### Strain along [001] under uniaxial stress as a means of setting the density of CrAlFeSb (P2_1)

The following runs, performed with PBE in the unnamed code, seek the strain along [001] under uniaxial stress that brings the density of CrAlFeSb (P2_1) to 6.992 g/cm³, with a tolerance of 0.006 g/cm³. Calculations are available only at the following settings: -2, -1, 0, +1 and +2 %.

The initial setting is -1 %, and the corresponding result is 6.964 g/cm³. So far the result is too low. It is known that stretching a crystal usually lowers its density. The search therefore moves to -2 %, which yields 6.990 g/cm³. With this result inside the tolerance, the search is complete after two runs.